# Dependence of the volume per atom of CaZn2P2 (P-3m1) on biaxial strain in the (0001) plane

At which biaxial strain in the (0001) plane does CaZn2P2 (P-3m1) attain a volume per atom of 18.25 Å³, to within 0.05 Å³? This was determined from LDA calculations performed with CP2K. Calculations are available only at the following settings: -2, -1, 0, +1 and +2 %.

An initial calculation at 0 % yields 18.02 Å³. It is known that stretching a crystal usually gives it more volume. As the value so far was too low, the search moved to +1 %, where the result was 18.28 Å³. This lies within the tolerance of the target value, and the search therefore stops here. Interpolation between the calculated points places the exact value of 18.25 Å³ near +0.88 %.